Task: find which of 11 crystals of space group P3m1 has a minimum direct gap of 3.388 eV, within 0.100 eV. The minimum direct gap is calculated for one candidate at a time with GLLB-SC in GPAW. Crystal structures come from a prior relaxation with r2SCAN.

The mean atomic mass is available for all candidates beforehand:

\begin{tabular}{lr}
\hline
candidate & mean atomic mass (u) \\
\hline
AlGaSbAs & 73.3 \\
AlInP2 & 50.9 \\
MgZnTeSe & 74.1 \\
Mg3Zn3SeS5 & 42.4 \\
ZnBeCdSe3 & 70.6 \\
BeCdHgSe3 & 93.2 \\
HgPbS2 & 118.0 \\
Cd5HgS6 & 79.6 \\
CaMg2AsP & 38.9 \\
Zn3HgSe4 & 89.1 \\
Mg3Zn3TeS5 & 46.4 \\
\hline
\end{tabular}

In earlier results on crystals of space group P3m1, mean atomic masses and minimum direct gaps mostly move in opposite directions, a higher mean atomic mass going with a smaller minimum direct gap. The search relies on this.

1. First, AlGaSbAs is calculated. Its minimum direct gap is 0.963 eV.
2. Since the value is too low, the next candidate is CaMg2AsP, whose mean atomic mass is lower (38.9 u). Result: 3.549 eV.
3. The linear estimate from the last two results is a mean atomic mass of about 41.0 u. The closest candidate left is Mg3Zn3SeS5, at 42.4 u, which gives 3.328 eV.

This is the crystal being looked for. The search ends after three runs.